### Selecting among crystals that contain oxygen by longitudinal speed of sound

This part of the data set looks for a crystal among 11 crystals that contain oxygen whose longitudinal speed of sound is 6.16 km/s, to within 0.08 km/s. Candidates are calculated one after the other with PBEsol in ABINIT. Before any calculation of the target property, the mean atomic mass of every candidate was already available, as listed below.

| candidate | structure | mean atomic mass (u) |
|---|---|---|
| SrZrO3 | cubic perovskite | 45.4 |
| CdMoSiO6 | P312 | 36.9 |
| ZrSnO3 | cubic perovskite | 51.6 |
| ZrO2 | P4_2/nmc | 41.1 |
| Ba2ZrPbO6 | P4/mmm | 66.9 |
| Si3SnO8 | Pmmm | 27.6 |
| Si2CO6 | C2 | 18.2 |
| AlGaIn2O6 | P-6m2 | 42.2 |
| SrTiO3 | cubic perovskite | 36.7 |
| HfGeO4 | I-4m2 | 52.5 |
| KNbO3 | R3m | 36.0 |

In earlier results for crystals that contain oxygen, a lower longitudinal speed of sound mostly appears together with a higher mean atomic mass, and the search used this relation to decide which candidates to calculate.

A first calculation, for AlGaIn2O6, returns 6.95 km/s. The result is too high. A crystal with a higher mean atomic mass is chosen next, namely HfGeO4, with 52.5 u, and the calculation gives 6.12 km/s. That result matches the target of 6.16 km/s, so this crystal is the one that was sought.